The task is to find, among 9 crystals of space group Cm, one whose band gap is 1.989 eV within 0.080 eV. Candidates are calculated one by one with r2SCAN, using GPAW 26.7.0. Each candidate's mean atomic mass is known beforehand and appears in the table below.

| candidate | mean atomic mass (u) |
|---|---|
| Ti3N2O3 | 27.45 |
| Y2SiGeO7 | 35.50 |
| Si2GeSnC2 | 45.26 |
| Al2Ga3InSb6 | 92.38 |
| AlIn3BP5 | 53.71 |
| WMo2Si5Ge | 65.42 |
| MgZn2O3 | 33.84 |
| Al2GaBSb4 | 77.69 |
| Al6Sb3AsP2 | 55.34 |

For crystals of space group Cm, earlier results link a higher mean atomic mass to a smaller band gap in most cases. The choice of the next candidate follows this rule. A first calculation, for Al6Sb3AsP2, yields a band gap of 0.928 eV. With the last value too low, Si2GeSnC2 is taken next, as its mean atomic mass (45.26 u) is lower. The calculation yields 0.000 eV. The result for Si2GeSnC2 moved away from the target, against the rule of thumb, so the mean atomic mass is evidently not all that counts. The search therefore continues. Being too low, the value points to a lower mean atomic mass. Accordingly, Ti3N2O3 (27.45 u) is calculated next, giving 1.972 eV. The crystal sought is therefore this one, found within the tolerance of the target after three runs.